Searching among films with (110) faces that contain oxygen for a given minimum direct gap

The task is to find, among 12 films with (110) faces that contain oxygen, a crystal whose minimum direct gap is 2.13 eV, with a tolerance of 0.10 eV. Each candidate is calculated in turn using r2SCAN in VASP. Earlier calculations give the mean nearest-neighbour distance for every candidate, as set out in the following table.

| candidate | crystal structure | film | mean nearest-neighbour distance (Å) |
|---|---|---|---|
| NaNO2(110) | Imm2 | 12.1 Å | 1.5478 |
| Ba2YTaO6(110) | Fm-3m | 11.9 Å | 2.1560 |
| ScAsO4(110) | I4_1/amd | 9.5 Å | 1.7680 |
| SnO2(110) | rutile | 10.1 Å | 2.0229 |
| BiVO4(110) | I4_1/amd | 7.7 Å | 1.8180 |
| ZnO(110) | zinc blende | 8.1 Å | 1.9207 |
| Zn2CdO3(110) | I4/mmm | 4.5 Å | 2.1224 |
| LuPO4(110) | I4_1/amd | 4.8 Å | 1.6550 |
| TaNO(110) | P2_1/c | 3.5 Å | 1.9186 |
| Si2N2O(110) | Cmc2_1 | 18.9 Å | 1.6550 |
| PbO2(110) | rutile | 10.6 Å | 2.1341 |
| LaSO(110) | Cmce | 8.0 Å | 2.1967 |

For films with (110) faces that contain oxygen, previous results indicate that the minimum direct gap is mostly smaller where the mean nearest-neighbour distance is larger. The search makes use of this when choosing the next crystal.

1. The first candidate is Si2N2O(110), whose minimum direct gap comes out as 4.51 eV.
2. That is too high, so the next candidate is a crystal with a larger mean nearest-neighbour distance: SnO2(110), whose mean nearest-neighbour distance is 2.0229 Å. It gives 1.30 eV.
3. The last two results, taken on a straight line, point to a mean nearest-neighbour distance of about 1.9278 Å. We therefore take ZnO(110), whose mean nearest-neighbour distance of 1.9207 Å is nearest, and obtain 1.61 eV.
4. From the last two results, a straight line suggests a mean nearest-neighbour distance of about 1.7493 Å. The remaining candidate closest to this is ScAsO4(110) (1.7680 Å), giving 4.07 eV.
5. Assuming a straight line through the last two results gives an estimated mean nearest-neighbour distance of 1.8884 Å. Of the candidates still open, TaNO(110), with 1.9186 Å, is closest. It gives 2.13 eV.

This crystal meets the requirement, and the search is complete.